The question is at which biaxial strain in the (0001) plane the density of KAlSiO4 (P31c) reaches 2.697 g/cm³, within 0.007 g/cm³. Calculations with AM05 in SIESTA answer it. The available settings are limited to -3, -2, -1 and 0 %.

We begin with a run at 0 %. This gives 2.564 g/cm³. The last value was too low. It is known that stretching a crystal usually lowers its density. We therefore try -2 %. With this setting the result is 2.653 g/cm³. A straight line through the last two runs reaches the target at about -3.0 %. The nearest available setting is -3 %. It gives 2.698 g/cm³. The target of 2.697 g/cm³ is met at -3 %, with 2.698 g/cm³.

The table below lists all runs described above, in the order in which they were made.

```
strain (%)  density (g/cm³)
0                     2.564
-2                    2.653
-3                    2.698
```